Screening crystals that contain caesium for a target minimum direct gap

Which of 11 crystals that contain caesium reaches a minimum direct gap of 2.435 eV, within 0.200 eV? To answer this, the minimum direct gap is computed with HSE06 in VASP for one candidate at a time. Before these calculations, the crystal structures had been relaxed with a different method, PBE.

The table below gives the mean atomic mass of each candidate, which is available before the search begins.

```
candidate     structure  mean atomic mass (u)
Cs2SiF6           Fm-3m                    45
CsMgCl3        P6_3/mmc                    53
CsNaCl2            Cmcm                    57
Cs2PdC2           P-3m1                    79
CsRbSnBr6         F-43m                    91
CsRbCl8              Pc                    50
Cs2SnI6           Fm-3m                   127
CsLiTe2        P6_3/mmc                    99
Cs2Sn2Br3Cl3      P-4m2                    85
Cs3As5O9           P31m                    54
Cs2BiSbO4            C2                    83
```

In earlier results for crystals that contain caesium, crystals whose mean atomic mass is higher mostly have a minimum direct gap that is smaller, which serves as a guide for the selection.

For Cs2SnI6, the first crystal calculated, the minimum direct gap is 1.045 eV. With the last result too low, CsLiTe2 is chosen next for its lower mean atomic mass of 99 u. Its calculation gives 0.779 eV. For CsLiTe2 the value moved away from the target, which the rule of thumb did not predict. The mean atomic mass therefore does not decide the outcome alone, and the search continues. With the last result too low, Cs2BiSbO4 is chosen next for its lower mean atomic mass of 83 u. Its calculation gives 3.276 eV. With the last result too high, CsRbSnBr6 is chosen next for its higher mean atomic mass of 91 u. Its calculation gives 2.438 eV. Since the result lies within the tolerance around the target of 2.435 eV, this crystal is the one sought, and the search is complete.